At which share of In replaced by Ga does In5Sb2As3 (Cm) reach a density of 5.25 g/cm³, to within 0.01 g/cm³? This is settled by MACE-MPA-0 calculations run in MACE 0.3.16. Only 0, 20, 60, 80 and 100 % are available as settings for the runs.

A first run is made at 20 % and gives 5.34 g/cm³. The value lies above the target. Since one run cannot tell which direction helps, a second is made at 60 %, with 5.28 g/cm³. Drawing a straight line through the two latest results puts the target at about 80 %, so 80 % is used as the nearest available setting. Result: 5.24 g/cm³. That is within tolerance, so the search stops here.